At which pressure does the lattice parameter c of WO3 (P6/mmm) reach 3.748 Å, within 0.002 Å? Calculations with LDA in the unnamed code are used to answer this. Calculations are available at 0, 1.5, 3 and 6 GPa and at no other settings.

A first calculation is made at 1.5 GPa and returns 3.769 Å. The value so far is too high. Since pressure usually shortens the lattice parameters, the next setting is 3 GPa, which gives 3.761 Å. A linear estimate from the last two results puts the target near 5.4 GPa. The closest setting that can be used is 6 GPa, where the result is 3.747 Å. That is close enough to the target of 3.748 Å, so no further run is needed.